The task: find the share of Co replaced by Ni that gives GdCo5 (P6/mmm) a maximum atomic spin moment of 6.82 μB, within 0.01 μB. We use PBEsol in FLEUR. Only the settings 0, 40, 60, 80 and 100 % are available for a run, and the search stays within them.

The first run, at 100 %, gives 6.90 μB. The search starts at the end of the available range, but the value there is too high. As a result, every remaining candidate lies on one side, and 60 % comes next. It yields 6.82 μB. This meets the target of 6.82 μB within the tolerance, after two runs in total.